We look for the pressure at which Na2GeO3 (Cmc2_1) has a density of 3.89 g/cm³, within 0.04 g/cm³. All runs use LDA in CP2K 2026.2. At present, runs can be done only at 0, 5, 10, 15 and 20 GPa.

At 0 GPa, the first run gives 3.51 g/cm³. It is known that pressure raises the density. With the value too low, the next setting is 10 GPa, and it gives 3.98 g/cm³.

Since the target falls between 0 GPa and 10 GPa, we try 5 GPa and get 3.77 g/cm³. No setting meets the target. 5 GPa and 10 GPa are neighbours and bracket 3.89 g/cm³, yet both miss the tolerance. Closest: 10 GPa, at 3.98 g/cm³. Linear interpolation places the target near 7.9 GPa.